# The volume per atom of crystals that contain cobalt and the choice of a candidate

One at a time, candidates from 16 crystals that contain cobalt are calculated with PBEsol in the unnamed code until one shows a volume per atom of 10.502 Å³, within 0.100 Å³.

The following table gives the known mean atomic mass of every candidate.

```
candidate,structure,mean atomic mass (u)
TaCo2Si2,I4/mmm,71.0
CoCuRhMo,I-4m2,80.3
Fe3CoPd3,I4mm,78.0
MnCo2Sn,Heusler,72.9
Co2Si,P6_3/mmc,48.7
Fe2Co3Ni2Pd,Pmmm,64.0
MnCo4Ni3,P-4m2,58.3
FeCo2Ni2,C2/m,58.2
In2Co3Ag3Bi2,Pmm2,114.8
Co3Ni3Pd,R3m,65.6
Co8CuAg2Ir,Pm,78.6
VCo,CsCl type,54.9
CoPd5C2,C2,76.9
HfCo6Ge6,P6/mmm,74.5
SrYCoO4,Cmcm,42.8
ZrNb2Co7Mo3,R3m,75.2
```

Since earlier results for crystals that contain cobalt mostly pair a higher mean atomic mass with a larger volume per atom, the candidates are chosen accordingly. Co3Ni3Pd is taken first, with a result of 11.140 Å³. To bring the value down, a crystal with a lower mean atomic mass is needed. MnCo4Ni3, with 58.3 u, gives 10.568 Å³. This crystal meets the target, and the search ends after two runs.